## Which of the crystals of three elements has the net spin moment per atom we want

The task is to find, among 9 crystals of three elements, a crystal with a net spin moment per atom of 2.4 μB, to within 0.1 μB, calculating one candidate at a time with r2SCAN+D3(BJ) in VASP. The starting point is a set of structures relaxed with PBEsol, a different method from the one behind these results.

Each candidate's density of states near the Fermi level is already known from earlier calculations, and the table below lists them:

| candidate | structure | DOS within 0.2 eV of the Fermi level (states/eV per atom) |
|---|---|---|
| Sm2TeS2 | P-3m1 | 1.880 |
| NdAuPb | P6_3/mmc | 1.772 |
| NdAuPb | P6_3mc | 1.615 |
| NdAuPb | P-3m1 | 1.341 |
| NdAlAu | P6_3/mmc | 1.652 |
| Eu2TeS | P4/mmm | 1.330 |
| EuZnGe | Immm | 1.303 |
| EuZnSn | Immm | 0.917 |
| NdAuSn | P6_3mc | 1.600 |

For crystals of three elements, earlier results show that the density of states near the Fermi level and the net spin moment per atom mostly move in opposite directions, with a higher density of states near the Fermi level going along with a smaller net spin moment per atom, and that guides the search.

The first calculation is for NdAuPb (P6_3mc), and the result is 1.1 μB.

Since that is too low, EuZnGe, with a lower density of states near the Fermi level of 1.303 states/eV per atom, is next. Result: 2.3 μB.

This is the one we wanted, and the search ends after two runs.